The question now is at which pressure the lattice parameter c of TiMo (Cmmm) reaches 4.1292 Å, to within 0.0050 Å. I answer it with LDA calculations in SIESTA. I can only run the calculation at 0, 4, 8, 12 and 16 GPa, so I will restrict the search to these settings.

Starting at 0 GPa, I find 4.2037 Å.

The current result is too high. I use the fact that pressure usually shortens the lattice parameters, so 4 GPa is the natural next step. It gives 4.1757 Å.

From a straight line through the two latest points I estimate about 10.6 GPa. So I run at 12 GPa, the nearest setting available, and find 4.1260 Å.

That meets the target 4.1292 Å within the tolerance, and I stop.